Among 14 crystals with the half-Heusler structure, a crystal with a net spin moment per atom of 1.973 μB ± 0.080 μB is sought. Candidates are calculated one by one with PBEsol in VASP.

Values of the volume per atom from earlier calculations are given for each candidate in the table below.

```
candidate	volume per atom (Å³)
CoMoSi	13.791
LiTbPb	24.175
GdPtSb	23.619
TiFeSb	16.871
LiTbSn	23.258
MnInCo	17.388
AlCoPt	15.821
DyPtBi	24.666
HfTiSi	20.057
TiCuPt	15.875
MnIrSb	18.272
NiReGe	14.543
PtReSb	19.451
GdNiSb	20.936
```

For crystals with the half-Heusler structure, earlier results indicate that the net spin moment per atom is mostly larger when the volume per atom is larger. This is used to select candidates.

1. The search begins with TiCuPt, for which the calculated net spin moment per atom is 0.285 μB.
2. Below target, so the next choice is LiTbSn, with a larger volume per atom of 23.258 Å³. It yields 1.985 μB.

With a deviation from 1.973 μB inside the tolerance, this crystal is the one sought.